We want the mean nearest-neighbour distance of KLaTi2O6 (Pmm2) at 2.0544 Å, within 0.0020 Å, and need the strain along [001] under uniaxial stress that gets us there. Method: PBE, program: VASP 6.6.1. The available settings are limited to -2.4, -1.2, 0, +1.2 and +2.4 %, and the answer must be sought among these.

We started at 0 % and got 2.0663 Å. Above target. A second run at −2.4 % should show the direction. It gives 2.0965 Å. A straight line through the last two runs hits the target at about +0.9 %. The nearest available setting is +1.2 %, which gives 2.0591 Å. The last step helped but didn't reach the target. Next, +2.4 %, with 2.0532 Å. This falls within the tolerance of the target, and the search ends after four runs.